Here we search for a formation energy of −0.69 eV/atom, within 0.08 eV/atom, among 15 crystals that contain zinc. Candidates are calculated one at a time with MACE-MPA-0 in MACE 0.3.16. For each candidate, the mean nearest-neighbour distance is known from earlier calculations, as shown in the table.

| candidate | structure | mean nearest-neighbour distance (Å) |
|---|---|---|
| ZnGeSe3 | R-3 | 2.45 |
| ZnPb3Te4 | R-3m | 3.15 |
| Zn2HgSe2S | Imm2 | 2.48 |
| HfZn4SiO8 | I-4 | 1.85 |
| Ti2ZnAg | P4/mmm | 2.80 |
| MgZnCd2S4 | P3m1 | 2.45 |
| ZnCdPb6Se8 | P2/m | 2.86 |
| MgZn2S3 | P-3m1 | 2.56 |
| Mg3ZnS4 | P4/mmm | 2.59 |
| Zn3TeO2 | Cmc2_1 | 2.13 |
| Zn3HgS4 | P-43m | 2.40 |
| ZnCdO2 | Pmn2_1 | 2.05 |
| ZnGa2O4 | R3m | 1.97 |
| Zn3Se2S | I-4m2 | 2.43 |
| Ca3ZnO4 | P-43m | 2.15 |

We pick candidates with one trend in mind. In earlier results for crystals that contain zinc, a larger mean nearest-neighbour distance mostly came with a higher formation energy.

First we calculate ZnCdPb6Se8 and obtain −0.52 eV/atom.

Too high. Next is Ti2ZnAg, whose mean nearest-neighbour distance is smaller, at 2.80 Å. Its result is −0.05 eV/atom.

Unexpectedly, Ti2ZnAg lands further from the target than before. The mean nearest-neighbour distance alone does not decide the result. We keep searching. Since we are above the target, we move to a smaller mean nearest-neighbour distance and try ZnGeSe3, with a mean nearest-neighbour distance of 2.45 Å. This gives −0.26 eV/atom.

We need a lower result, which points to a smaller mean nearest-neighbour distance. Ca3ZnO4, with 2.15 Å, gives −2.55 eV/atom.

Fitting a straight line through the last two results, the target lies near a mean nearest-neighbour distance of 2.39 Å. So we try Zn3HgS4, with a mean nearest-neighbour distance of 2.40 Å, and obtain −0.63 eV/atom.

This lies within the tolerance of the target, so we have found our crystal.